### A crystal with a set lattice thermal conductivity at 300 K, sought among crystals of space group R-3m

Sought: which of 11 crystals of space group R-3m has a lattice thermal conductivity at 300 K of 3.24 W/(m K), within 0.70 W/(m K). The lattice thermal conductivity at 300 K is calculated with PET-MAD-S 1.6 in UPET, one candidate at a time. The candidates, with their known mean atomic mass:

| candidate | mean atomic mass (u) |
|---|---|
| ZnGeN2 | 41.51 |
| MgO | 20.15 |
| Y2ScInN4 | 49.20 |
| Ba2AgClO2 | 75.00 |
| Al4GaN5 | 24.77 |
| SiSn | 73.40 |
| LaOF | 57.97 |
| MgCdSe2 | 73.66 |
| K4ZnAs2 | 53.09 |
| NaLaSe2 | 79.96 |
| GeC | 42.32 |

Among crystals of space group R-3m, a higher mean atomic mass has mostly gone with a lower lattice thermal conductivity at 300 K in earlier results. The choice is guided by this.

SiSn is calculated first. Its lattice thermal conductivity at 300 K comes out as 13.62 W/(m K). The value lies above the target. A higher mean atomic mass is therefore sought, and NaLaSe2, at 79.96 u, gives 2.79 W/(m K). This crystal is the one sought, and the search ends.